Calculations with MS2 in VASP 6.6.1 were used to find, among 12 crystals that contain magnesium, one whose band gap is 2.978 eV, within 0.200 eV. One candidate was calculated at a time. Structural relaxation had been carried out beforehand with PBEsol.

Known values of the mean atomic mass for all candidates are listed below.

```
candidate	mean atomic mass (u)
MgAg2SiTe4 (I-4)	97.3
Mg3Ru2 (P4_132)	55.0
MgZnAl4O8 (F-43m)	23.3
MgTa2O6 (P4_2/mnm)	53.6
MgGeN2 (Pna2_1)	31.2
Mg4SbNCl2 (I-4m2)	38.0
Mg14SnSb (Amm2)	36.3
SrMg2Sb2 (P-3m1)	76.0
Mg2ZrTiO6 (R3)	28.4
MgHgTeSe (P3m1)	107.9
Mg2TiSiO6 (R3)	22.1
MgRe4O8 (R-3m)	69.0
```

For crystals that contain magnesium, a higher mean atomic mass has been found in earlier results to go mostly with a smaller band gap. The choice was guided by this.

For Mg4SbNCl2, the first candidate, the band gap came out as 0.894 eV. To bring the result up, Mg2TiSiO6 was taken next, as its mean atomic mass of 22.1 u is lower. It gave 3.873 eV. A linear estimate from the last two results places the target at a mean atomic mass of about 26.9 u. The nearest remaining candidate is Mg2ZrTiO6, at 28.4 u, which gave 4.250 eV. For Mg2ZrTiO6, the result went the wrong way, which shows that the mean atomic mass does not decide everything. The search was continued from there. To bring the result down, Mg14SnSb was taken next, as its mean atomic mass of 36.3 u is higher. It gave 0.000 eV. From a straight line through the last two results, a mean atomic mass of about 30.8 u would be needed. MgGeN2, with 31.2 u, is the closest of those left and gave 2.990 eV. With this value the target of 2.978 eV is reached within the tolerance, and this crystal was taken as the answer after five runs.